We look for a bulk modulus of 160 GPa, within 7 GPa, among 13 crystals that contain gallium, calculating one candidate at a time with MACE-MPA-0 in MACE. From earlier calculations we already know the formation energy for each candidate:

```
candidate               formation energy (eV/atom)
Sc2Zn2AlGaO8 (Pm)                           -2.678
Sc2Zr2GaIn (P-6m2)                          -0.323
GaCd2AgO4 (Ama2)                            -1.192
Sc2GaIn3Cu6O12 (P-31m)                      -1.698
YGaO3 (R3c)                                 -2.803
Cr4AlGaB4 (Cmmm)                            -0.398
AlGaFe2Co4 (P4/nmm)                         -0.290
GaIn5Sb2As4 (Pm)                            -0.202
Al2Ga2AsP3 (R3m)                            -0.502
GaIn3Sb2P2 (Amm2)                           -0.151
Mn2Al2GaGe (P4mm)                           -0.198
Ga2TeS (R-3m)                               -0.271
AlGaBSb3 (C222_1)                            0.093
```

Earlier results show a rule for crystals that contain gallium: if the formation energy is higher, the bulk modulus is mostly lower. The choice follows this rule.

1. The first candidate is Sc2GaIn3Cu6O12, with a bulk modulus of 127 GPa.
2. This lies below the target. A crystal with a lower formation energy comes next, namely Sc2Zn2AlGaO8 (-2.678 eV/atom), and the result is 163 GPa.

That is close enough to the target of 160 GPa, so this crystal is the answer.